Which of 12 crystals of space group R-3m reaches a minimum direct gap of 3.97 eV, within 0.20 eV? To answer this, the minimum direct gap is computed with mBJ in VASP for one candidate at a time. The geometries entering the workflow had already been relaxed using LDA, not the method of the property calculations.

Already known for every candidate, the mean atomic mass is given in the following table.

```json
[
  {"candidate": "LiAlO2", "mean atomic mass (u)": 16},
  {"candidate": "LiAlS2", "mean atomic mass (u)": 25},
  {"candidate": "AlAgO2", "mean atomic mass (u)": 42},
  {"candidate": "KScO2", "mean atomic mass (u)": 29},
  {"candidate": "LiAlTe2", "mean atomic mass (u)": 72},
  {"candidate": "LiAlSe2", "mean atomic mass (u)": 48},
  {"candidate": "ScAgO2", "mean atomic mass (u)": 46},
  {"candidate": "ScTlO2", "mean atomic mass (u)": 70},
  {"candidate": "NaScO2", "mean atomic mass (u)": 25},
  {"candidate": "LiGaO2", "mean atomic mass (u)": 27},
  {"candidate": "RbScO2", "mean atomic mass (u)": 41},
  {"candidate": "Sr3P2O8", "mean atomic mass (u)": 35}
]
```

The choice is guided by earlier results for crystals of space group R-3m, where the minimum direct gap is mostly smaller when the mean atomic mass is higher.

1. Starting the search, Sr3P2O8 is calculated first and gives 7.63 eV.
2. With the last result too high, ScTlO2 is chosen next for its higher mean atomic mass of 70 u. Its calculation gives 1.45 eV.
3. The result falls short of the target, so the search moves to LiAlSe2, whose mean atomic mass of 48 u is lower. It gives 2.81 eV.
4. With the last result too low, RbScO2 is chosen next for its lower mean atomic mass of 41 u. Its calculation gives 5.13 eV.
5. Since the result lies above the target, a crystal with a higher mean atomic mass is taken next: ScAgO2, at 46 u, which gives 4.02 eV.

This crystal is therefore the one the search was looking for, and the search ends after five runs.